For Ba2HfTiO6 (P4/mmm), the biaxial strain in the (100) plane is varied until the density comes to 7.512 g/cm³ within 0.020 g/cm³. Method: LDA, program: the unnamed code. The available settings are limited to 0, +0.75, +1.5 and +2.25 %.

Run 1, at 0 %: 7.554 g/cm³.

Because stretching a crystal usually lowers its density, and the value obtained so far is too high, the search was moved to +0.75 %. This run gave 7.472 g/cm³.

No setting meets the tolerance. The target of 7.512 g/cm³ lies between the results for 0 % and +0.75 %, which are neighbouring settings, but neither result is close enough. The closest is +0.75 %, with 7.472 g/cm³. A straight line between the two results reaches the target at about +0.38 %.